Goal: find the pressure at which the band gap of MgSn5O6 (Cm) is 0.9 eV, give or take 0.1 eV. The calculations are done with HSE06@PBE in GPAW 26.7.0. All geometries were relaxed with r2SCAN+D3(BJ) beforehand. Runs can only be done at the following settings: 0, 3, 6 and 9 GPa.

We start at 0 GPa and get 1.2 eV. With the first run at one end of the range and its value too high, the remaining choices all lie on one side. Running 6 GPa gives 0.6 eV. Drawing a straight line through the last two results puts the target near 3.0 GPa. We run the closest setting, 3 GPa, and get 0.9 eV. This falls inside the tolerance, so the search is finished.